### Determination of the share of Nb replaced by Hf required for a target lattice parameter c in Nb3B2 (P4/mbm)

The share of Nb replaced by Hf at which the lattice parameter c of Nb3B2 (P4/mbm) reaches 3.494 Å, within 0.010 Å, was determined from HSE06 calculations performed with the unnamed plane-wave code. No runs are possible at settings other than 0, 16.7, 50, 83.3 and 100 %.

The first calculation, performed at 50 %, yielded 3.357 Å. As the result fell short of the target and one run does not indicate the direction, a second calculation was performed at 100 %, yielding 3.513 Å. As the results at 50 % and 100 % enclose the target, the next calculation was carried out at 83.3 %, which gave 3.465 Å. Although the target of 3.494 Å is bracketed by the results for the neighbouring settings 83.3 % and 100 %, both deviate from it by more than the tolerance. The best agreement is found for 100 %, with 3.513 Å. By linear interpolation, the target would be reached at roughly 93 %.

The following table collects every run described in this section, in the sequence in which it was carried out.

| share replaced (%) | c (Å) |
|---|---|
| 50 | 3.357 |
| 100 | 3.513 |
| 83.3 | 3.465 |